Task: find the share of O replaced by F at which the lattice parameter c of Li3BiO4 (P2/c) reaches 5.4033 Å, within 0.0400 Å. Calculations with r2SCAN in the unnamed plane-wave code. Runs are available only at 0, 4.17, 6.25 and 12.5 %.

Initial setting 4.17 %, result 5.3088 Å. Value too low. Probe at 6.25 % to find the direction: 5.3233 Å.

Right direction, not far enough. Next at 12.5 %: 5.5417 Å. Search ends without a match. The target, 5.4033 Å, falls between the results for the adjacent settings 6.25 % and 12.5 %, and both miss the tolerance. 6.25 % comes closest with 5.3233 Å. A straight line between them crosses the target near 8.5 %.

Table of runs, in the sequence in which they were carried out:

```
share replaced (%)   c (Å)
4.17                5.3088
6.25                5.3233
12.5                5.5417
```